The task is to find the biaxial strain in the (0001) plane at which Sb2Te3 (R-3m) has a volume per atom of 30.118 Å³, within 0.070 Å³, using PBE+D3(BJ) calculations in VASP. The search is confined to -4.5, -3, -1.5 and 0 %, as these are the only settings at which runs can be made.

At 0 %, the starting point, the result is 31.470 Å³. The result so far is too high, and physics points the way: stretching a crystal usually gives it more volume. Moving accordingly to -1.5 % gives 31.038 Å³. Going by a straight line through the last two runs, the target should be near -4.7 %. The nearest setting, -4.5 %, produces 30.075 Å³. With that, the target of 30.118 Å³ is met within the tolerance after three runs.

Here are all of those runs side by side, in the order in which they were carried out.

| strain (%) | volume per atom (Å³) |
|---|---|
| 0 | 31.470 |
| -1.5 | 31.038 |
| -4.5 | 30.075 |